## Finding a crystal with a given minimum direct gap among crystals that contain carbon

We have 16 crystals that contain carbon and want the one with a minimum direct gap of 2.982 eV, allowing 0.100 eV. The minimum direct gap is calculated with PBEsol in SIESTA for one candidate at a time. Before these calculations, all structures were relaxed with PBE. For every candidate, the mean atomic mass is known in advance. Here are the values:

```
candidate    structure  mean atomic mass (u)
Li2CO3            C2/c                 12.31
SiC11               Cm                 13.35
SnC                R3m                 65.36
Hf2Si3C5          P3m1                 50.13
ZrC                R3m                 51.62
TiC        zinc blende                 29.94
Sc2CS             P3m1                 33.50
VGaC2             P3m1                 36.17
TiSiC2          P6_3mc                 24.99
ZrSi6C7            R3m                 24.56
TiSiC2            P3m1                 24.99
Si6SnC7            R3m                 26.52
LiBC          P6_3/mmc                  9.92
Si6GeC7            R3m                 23.23
Si2CN4            Aea2                 17.74
GeC7             P-43m                 19.59
```

Among crystals that contain carbon, earlier results show the minimum direct gap mostly falling as the mean atomic mass rises: a higher mean atomic mass usually means a smaller minimum direct gap. This guides the search. Our first run is for Li2CO3, which gives 5.103 eV. Too high. Next is VGaC2, whose mean atomic mass is higher, at 36.17 u. Its result is 1.210 eV. That is too low, so the next candidate should have a lower mean atomic mass: Si2CN4, with 17.74 u. It gives 4.221 eV. We need a lower result, which points to a higher mean atomic mass. TiC, with 29.94 u, gives 0.386 eV. A straight line through the last two results puts the target at a mean atomic mass of about 21.68 u. Of the remaining candidates, Si6GeC7 (23.23 u) comes nearest, and it gives 3.000 eV. That is close enough to the target of 2.982 eV, so the search ends with this crystal after five runs.